A search for a target density of states near the Fermi level of W4TeSe4S3 (Cm) by adjusting the share of W replaced by Nb

The aim is to find the share of W replaced by Nb at which the density of states near the Fermi level of W4TeSe4S3 (Cm) reaches 0.52 states/eV per atom, within 0.02 states/eV per atom. Calculations with r2SCAN+D3(BJ) in VASP are used to answer this. The choice is limited to 25, 50, 75 and 100 %, because runs were possible only at these settings.

Starting at 25 % gives a value of 0.31 states/eV per atom.

With the first run at the limit of the range and its value too low, only the settings on the far side were left to try. 50 % came next and gave 0.43 states/eV per atom.

A straight line through the last two runs reaches the target at about 69 %. The nearest available setting is 75 %, which gives 0.52 states/eV per atom.

This meets the target within the tolerance, which ended the search.